Lattice parameter a among crystals with the fluorite structure

The aim is to identify, among 8 crystals with the fluorite structure, a crystal whose lattice parameter a is 8.19 Å within 0.08 Å. Calculations with PBE in VASP are performed on one candidate at a time. Each candidate's mean atomic mass has been determined previously and is shown below.

```
candidate  mean atomic mass (u)
TlI2                     152.73
RbY2                      87.76
TaGa2                    106.80
TaIn2                    136.86
GaSe2                     75.89
KI2                       97.63
TaAl2                     78.30
ReF2                      74.74
```

Earlier results for crystals with the fluorite structure show that those with a higher mean atomic mass mostly have a larger lattice parameter a, and this tendency guides the choice of candidates.

1. The initial candidate, TaIn2, gives a value of 6.74 Å.
2. As the result is too low, TlI2 is chosen next, its mean atomic mass of 152.73 u being higher. It produces 8.16 Å.

Accordingly, this is the crystal sought, and no further candidates need to be examined.